The question is at which biaxial strain in the (110) plane the volume per atom of Mg2NF (I4_1/amd) reaches 10.958 Å³, within 0.040 Å³. Calculations with PBEsol in SIESTA are used to answer it. Calculations are available only at -2, -1, 0, +1 and +2 %.

At 0 %, the first calculation gives 11.141 Å³. The value so far is too high. It is known that stretching a crystal usually gives it more volume. The next run therefore uses -2 %, which gives 10.783 Å³.

A linear estimate from the last two results points to about -1.0 %. The closest setting that can be used is -1 %. It yields 10.961 Å³. This lies within the tolerance of the target, and the search ends.

For reference, the runs are listed below. The order follows the sequence of the calculations.

| strain (%) | volume per atom (Å³) |
|---|---|
| 0 | 11.141 |
| -2 | 10.783 |
| -1 | 10.961 |